Task: among 12 crystals that contain rubidium, find one with an elastic constant C44 of 97.68 GPa, within 4.00 GPa. Method: PET-OMAD-S. Program: UPET. One candidate per run. The volume per atom of every candidate is known from earlier calculations:

```
candidate          volume per atom (Å³)
RbN3 (P4/mmm)                     19.21
RbLaCl4 (R-3m)                    31.03
RbLaSe2 (R-3m)                    33.17
RbI (CsCl type)                   41.24
RbBr (rock salt)                  40.09
Rb2NbVO6 (Fm-3m)                  12.13
RbLuSe2 (R-3m)                    28.71
Rb2NbBiO6 (Fm-3m)                 14.00
RbF (rock salt)                   22.10
RbAu3IN (P3m1)                    28.92
Rb2NbSbO6 (Fm-3m)                 13.07
Rb2PdC2 (P-3m1)                   25.77
```

Earlier data on crystals that contain rubidium: volume per atom and elastic constant C44 mostly move in opposite directions. So a larger volume per atom points to a lower elastic constant C44. This guides the selection.

The first candidate, RbLaSe2, gives 20.40 GPa. The result is too low. Next is a crystal with a smaller volume per atom: Rb2NbBiO6, with 14.00 Å³. It gives 77.70 GPa. Below the target. Next candidate: Rb2NbVO6, with a smaller volume per atom of 12.13 Å³. Result: 115.91 GPa. A straight line through the last two results puts the target at a volume per atom of about 13.02 Å³. Closest among those left is Rb2NbSbO6 (13.07 Å³), which gives 99.23 GPa. The result is within the tolerance. This crystal is the answer. The search took four runs.